Picking one of the crystals that contain vanadium by its band gap

Take 14 crystals that contain vanadium. We look for a band gap of 1.90 eV, with a tolerance of 0.20 eV. We calculate one crystal after another with HSE06 in VASP. The structures were relaxed beforehand. That was done with PBEsol. We do know the mean atomic mass of every candidate. The table lists it:

| candidate | mean atomic mass (u) |
|---|---|
| V2AuSbO7 (C2) | 48.42 |
| VGaS4 (Cmcm) | 41.48 |
| SrVN2 (P2_1/c) | 41.64 |
| V3Ga3N8 (Pm) | 33.86 |
| Ti2TaVS8 (Cmm2) | 48.68 |
| SrV2As2 (P-3m1) | 67.87 |
| VPb2BiO6 (P4/mmm) | 77.03 |
| LaLuV2O8 (I-4m2) | 45.31 |
| VN (rock salt) | 32.47 |
| LuVO4 (I4_1/a) | 48.32 |
| TaVSe2O2 (Cmmm) | 70.31 |
| NaLi3V4O12 (C2) | 21.98 |
| VPb2SbO6 (Amm2) | 68.31 |
| VAlO4 (P-42_1m) | 23.65 |

Earlier results give us a hint for crystals that contain vanadium. Those with a higher mean atomic mass mostly have a smaller band gap. We let this guide the choice.

The search begins with VN. Its band gap is 0.00 eV.

That is too low. So we want a crystal whose mean atomic mass is lower. We take NaLi3V4O12, with a mean atomic mass of 21.98 u. It gives 4.60 eV.

The last two results define a straight line. That line reaches the target near a mean atomic mass of 28.14 u. So we take VAlO4, at 23.65 u, and get 1.99 eV.

That is close enough to the target. This crystal is the one, and it took three runs to find.